Which of the crystals of space group P4/mmm has the desired bulk modulus?

Which of 12 crystals of space group P4/mmm has a bulk modulus of 64.3 GPa, within 7.0 GPa? To find out, the bulk modulus is calculated for one candidate at a time with LDA in VASP 6.6.1.

The table below lists, for each candidate, the mean nearest-neighbour distance obtained in earlier calculations.

| candidate | mean nearest-neighbour distance (Å) |
|---|---|
| NbAlRu2 | 2.626 |
| MnZn2Ni | 2.477 |
| BaScO2F | 2.217 |
| Mg4SiGe | 2.717 |
| AlCu | 2.551 |
| Ca2TeSe | 3.014 |
| Ba2HfPbO6 | 2.238 |
| YSc2AlN4 | 2.080 |
| Sr6SnPbO2 | 2.729 |
| CaLa | 3.557 |
| GeSnSe2 | 2.866 |
| ScGaN2 | 2.163 |

For crystals of space group P4/mmm, earlier results suggest that the mean nearest-neighbour distance and the bulk modulus tend to move in opposite directions: a larger mean nearest-neighbour distance mostly comes with a lower bulk modulus. This guides the choice of candidates.

Our first calculation is for Ba2HfPbO6, and it returns a bulk modulus of 159.7 GPa. That result is too high, so a crystal with a larger mean nearest-neighbour distance comes next: Mg4SiGe, whose mean nearest-neighbour distance is 2.717 Å. It gives 58.0 GPa. This crystal is therefore the one the search was looking for.